**Screening crystals that contain zinc for a given effective electron mass**

Which of these 11 crystals that contain zinc has an effective electron mass of 0.262 mₑ, within 0.007 mₑ? We calculate the effective electron mass with PBEsol in GPAW, one candidate at a time. Earlier calculations provide the minimum direct gap for all candidates, listed here.

```
candidate           minimum direct gap (eV)
ZnPbSeS (R3m)                          1.42
Mg2Zn2Te3S (Pm)                        0.53
ZnHgS2 (P-4m2)                         0.51
Zn2CdTe2Se (I-4m2)                     0.79
Zn6Te5Se (C2)                          1.13
ZnCdTeSe (P3m1)                        0.69
CaZn3SeS3 (P3m1)                       1.67
ZnHgSiSe2S2 (P-4)                      1.40
Zn2Sn2AsP3 (C2)                        0.56
CaZnSe2 (P3m1)                         1.35
MgZnO2 (P-4m2)                         1.88
```

For crystals that contain zinc, earlier results give a useful rule: the minimum direct gap and the effective electron mass mostly rise together, so a larger minimum direct gap points to a larger effective electron mass. We let this guide the search.

The first candidate is Zn6Te5Se, and its effective electron mass comes out as 0.085 mₑ. We fell short, so next comes MgZnO2, whose minimum direct gap of 1.88 eV is larger. Its result is 0.258 mₑ. This result agrees with 0.262 mₑ within the tolerance, and the search ends with this crystal after two runs.